Determination of the pressure at which VCuBr2F (P2/m) attains a target lattice parameter a

The aim is to find the pressure at which the lattice parameter a of VCuBr2F (P2/m) equals 3.938 Å to within 0.007 Å. Calculations were performed with PET-OMat-S in UPET 0.3.1. The computed settings are restricted to 0, 2.5, 5 and 10 GPa.

At 5 GPa, the first calculation yields 4.001 Å. It is known that pressure usually shortens the lattice parameters. As the value so far is too high, the next run used 10 GPa and yielded 3.940 Å. This is within the tolerance, and the search ends after two runs.